### Screening of crystals that contain aluminium by minimum direct gap

Which of 14 crystals that contain aluminium has a minimum direct gap of 1.4 eV, within 0.1 eV? The minimum direct gap is calculated for one candidate at a time, with rev-vdW-DF2 in Quantum ESPRESSO.

Earlier calculations give the mean nearest-neighbour distance for every candidate. These values are listed here.

| candidate | structure | mean nearest-neighbour distance (Å) |
|---|---|---|
| InAlN2 | Pmma | 1.87 |
| AlBN2 | Cmm2 | 1.54 |
| AlBN2 | Pmma | 1.54 |
| AlGe2SbS5 | P3m1 | 2.59 |
| ScAlB2N4 | P3m1 | 1.72 |
| AlB2N3 | R-3c | 1.52 |
| AlInTeSe | P3m1 | 2.66 |
| AlBN2 | R3m | 1.65 |
| Al2TeSe | P3m1 | 2.56 |
| Al2TeSe | R3m | 2.57 |
| YAlB2N4 | P3m1 | 1.75 |
| AlBN2 | P-62m | 1.56 |
| AlB3AsN3 | Imm2 | 1.57 |
| AlB3P2N2 | P-6m2 | 1.77 |

Guide for this search: among crystals that contain aluminium, those with a larger mean nearest-neighbour distance mostly have a smaller minimum direct gap. This comes from earlier results.

1. The search starts with AlBN2 (P-62m), which gives 2.7 eV.
2. Too high. So the next pick has a larger mean nearest-neighbour distance. AlB3P2N2, with 1.77 Å, gives 0.7 eV.
3. Linear estimate from the last two results: mean nearest-neighbour distance of about 1.70 Å. Nearest remaining candidate: ScAlB2N4, 1.72 Å. Result: 1.4 eV.

The target was 1.4 eV. This crystal meets it. No further candidates are needed.